# Finding the share of Al replaced by Ga that gives Al2AsP (Pmc2_1) a chosen lattice parameter c

The lattice parameter c of Al2AsP (Pmc2_1) is to be brought to 6.545 Å, within 0.007 Å, by a suitable choice of share of Al replaced by Ga. The calculations use GFN1-xTB in tblite 0.8.0. Runs are possible at 0, 25, 50 and 75 %, and not at any setting in between.

The search starts at 25 %, with a result of 6.483 Å. With the result too low and only one point so far, a second run at 50 % is needed. It yields 6.543 Å. The target, 6.545 Å, is reached within the tolerance, so the search ends.